## Choosing the biaxial strain in the (001) plane that gives Ti3VC2N2 (Cm) its target volume per atom

We seek the biaxial strain in the (001) plane at which Ti3VC2N2 (Cm) has a volume per atom of 9.568 Å³ (tolerance 0.030 Å³). The volume per atom is calculated with PW91, using SIESTA 5.4.2. We may carry out runs at -3.6, -2.4, -1.2 and 0 % and at no intermediate or additional settings.

Run 1 at 0 %: 9.676 Å³.

The current result is too high. Given that stretching a crystal usually gives it more volume, −2.4 % is the sensible next choice, and it yields 9.345 Å³.

A straight line through the last two runs reaches the target at about −0.8 %. The nearest available setting is −1.2 %, which gives 9.509 Å³.

Between the neighbouring settings −1.2 % and 0 % the result passes 9.568 Å³, but neither comes within the tolerance. The best available is −1.2 %, giving 9.509 Å³. Drawing a straight line between the two results, the target would be reached at about −0.8 %.